Candidates among crystals that contain selenium for a required band gap

The question is which of 11 crystals that contain selenium has a band gap of 3.63 eV, within 0.10 eV. Candidates were calculated one after another with mTASK using VASP 6.6.1. The crystal structures had previously been relaxed with r2SCAN.

The following table gives the known mean atomic mass of every candidate.

```
candidate            mean atomic mass (u)
Sr2CdSe2F2 (P-4m2)                  69.08
Mg5SeS4 (C2/m)                      32.87
CdCu2SnSe2S2 (Fmm2)                 72.53
PbSe2 (Fd-3m)                      121.71
LiTa2AgSe6 (R3)                     95.05
Pb4Se5S3 (Cm)                      109.99
GaCu2AgSe4 (I-42m)                  77.57
MgZn5Se2S4 (P3m1)                   53.12
TlAgSe (Pnma)                      130.41
ZnCd2Se3 (P3m1)                     87.85
CuAgSb2Se4 (Pmn2_1)                 91.35
```

The selection was guided by earlier results for crystals that contain selenium, in which a higher mean atomic mass is mostly accompanied by a smaller band gap.

For Pb4Se5S3, the first candidate, the calculation gave 0.19 eV.

This result is too low, so a candidate with a lower mean atomic mass was taken next: MgZn5Se2S4, with a mean atomic mass of 53.12 u. It gave 3.56 eV.

This crystal was therefore identified as the one sought, after two runs.